## Locating a wanted ionisation energy among single layers

The aim is to identify, among 8 single layers, one with an ionisation energy of 6.687 eV within 0.100 eV, and to this end the candidates are calculated one at a time with optB88-vdW in Quantum ESPRESSO 7.5. Structural relaxation had been performed earlier with PBEsol, and the resulting crystal structures were used as they were.

The band gap of each candidate, known from earlier calculations, is listed in the following table.

| candidate | band gap (eV) |
|---|---|
| SnSO4 | 4.43 |
| PtS2 | 1.81 |
| PtSe2 | 1.39 |
| Bi2Te3 | 1.04 |
| Bi2S3 | 1.14 |
| Bi2Se3 | 0.93 |
| Sb2Te3 | 0.77 |
| SnSeO4 | 3.43 |

Previous results for single layers suggest a common trend: where the band gap is larger, the ionisation energy is mostly higher as well, and the search draws on this.

The search opens with Sb2Te3, for which the ionisation energy comes to 5.226 eV.

Because the value is below the target, PtS2 is tried next, since its band gap of 1.81 eV is larger. It returns 6.590 eV.

This crystal is therefore the one that was sought, and the search ends here.